### Matching a required mean nearest-neighbour distance within crystals of space group P4mm that contain silver

I ask which of 8 crystals of space group P4mm that contain silver has a mean nearest-neighbour distance of 2.58 Å, within 0.01 Å, and calculate the mean nearest-neighbour distance for one candidate at a time with PBE in CP2K. For every candidate I already have the mean atomic mass, as the following table shows.

```
candidate   mean atomic mass (u)
AlAg2Ir2As                117.01
Al9CuAgIr                  50.54
AgBiO2                     87.21
Al3NiAgIr                  73.29
Al9AgIrRu                  53.67
Ti2CuAg                    66.79
TiAlCoAg                   60.41
Al9NiAgIr                  50.14
```

The choice is guided by a trend seen earlier for crystals of space group P4mm that contain silver. Where the mean atomic mass is higher, the mean nearest-neighbour distance is mostly smaller. Al9CuAgIr comes first and gives 2.75 Å. To bring the value down I take Al3NiAgIr, whose mean atomic mass of 73.29 u is higher. It yields 2.59 Å. With 2.59 Å, Al3NiAgIr meets the target of 2.58 Å. The search took two runs.